The search covers 11 crystals that contain niobium. The goal is a formation energy of -3.207 eV/atom, within 0.100 eV/atom. One by one, candidates get a PBEsol calculation in the unnamed code.

Earlier calculations supply one number per candidate: its mean nearest-neighbour distance. The table gives these numbers.

| candidate | structure | mean nearest-neighbour distance (Å) |
|---|---|---|
| LaNbPb2S5O | Pmm2 | 2.448 |
| Ta8Nb2Ge5 | C2/m | 2.625 |
| NbP | rock salt | 2.511 |
| ZrTaNbVC4 | R3m | 2.190 |
| Nb2Se5 | Pmmn | 2.392 |
| NbMo2 | I4/mmm | 2.730 |
| Ta3NbC4 | P4/mmm | 2.212 |
| TiNb2Al5Co4 | Pm | 2.554 |
| BaNb2Al2Pb3O12 | I4mm | 2.090 |
| YNbO4 | P4/nbm | 1.959 |
| Ba2YNbO6 | Fm-3m | 2.208 |

Earlier results give a useful hint, at least for crystals that contain niobium. The mean nearest-neighbour distances and formation energies mostly move together. So a candidate with a larger mean nearest-neighbour distance likely has a higher formation energy. We start with BaNb2Al2Pb3O12. The result is -2.408 eV/atom. To bring the value down, we need a smaller mean nearest-neighbour distance. YNbO4 has 1.959 Å and gives -3.237 eV/atom. The result is within the tolerance of the target value. This crystal is the answer.